**Searching over the biaxial strain in the (100) plane to reach a target strain normal to the plane for HfO2 (P4_2/nmc)**

We searched for the biaxial strain in the (100) plane at which HfO2 (P4_2/nmc) had a strain normal to the plane of −1.769 %, allowing a deviation of 0.200 %. All runs used HISS in the unnamed plane-wave code. We restricted ourselves to -2.4, -1.2, +1.2 and +2.4 %, because no calculations could be carried out at any other setting.

As a starting point we chose −2.4 %. The result was 1.895 %. At this point the value was too high. We knew that a crystal that is stretched in a plane usually gets thinner across it, so we chose +1.2 % as the next setting, on the side that this pointed to. It gave −0.905 %. The last two runs defined a straight line, which met the target at about +2.3 %. We chose +2.4 % as the nearest setting, and it gave −1.780 %. That result fell within the tolerance of the target, and we ended the search after three runs.